The question here is at which strain along [001] under uniaxial stress the mean nearest-neighbour distance of Ba2AgSi3 (Fddd) reaches 2.7488 Å, within 0.0004 Å. Calculations with PET-OMat-S+D3(BJ) in UPET are used to answer it. Within this work, runs are possible at -2.4, -1.2, 0, +1.2 and +2.4 % and at no other settings.

The first run, at 0 %, gives 2.7523 Å. It is known that stretching a crystal usually moves its atoms apart. With the present value too high, the next run therefore uses -2.4 %, which yields 2.7487 Å. The tolerance is satisfied at this point, which concludes the search.